The question is at which biaxial strain in the (010) plane the volume per atom of CoNi3Cu2Sn2 (Pm) reaches 13.094 Å³, within 0.020 Å³. Calculations with PBEsol in VASP 6.6.1 provide the answer. Calculations are available only at 0, +0.8, +1.6 and +2.4 %, so the search is confined to these settings.

At 0 %, the initial run yields 12.761 Å³. Because stretching a crystal usually gives it more volume, a result that is too low points to the side of the range where +0.8 % lies, and the run at that setting gave 12.875 Å³. From the last two runs, a linear estimate puts the target at roughly +2.34 %. The closest setting that can be used is +2.4 %, where the value is 13.104 Å³. That result falls within the tolerance, which brought the search to an end.